Suppose we need the band gap of AlAs (zinc blende) to be 2.266 eV, to within 0.020 eV. At which strain along [111] under uniaxial stress does that happen? Calculations with TASK in GPAW can tell us. One detail to keep in mind is that the crystal structures were relaxed with PBEsol before these calculations were made. For this question, the allowed settings are -3, -2, -1 and 0 %. A run at any other setting is not possible.

Our first try is at −1 %, and it gives 2.356 eV. Since the result is too high and a single run cannot show the direction, we try 0 % next, which gives 2.449 eV. From the last two runs, a linear estimate puts the target at roughly −2.0 %. We take −2 %, the nearest available setting, and obtain 2.252 eV. Here the result matches the target of 2.266 eV within the tolerance, and the search ends.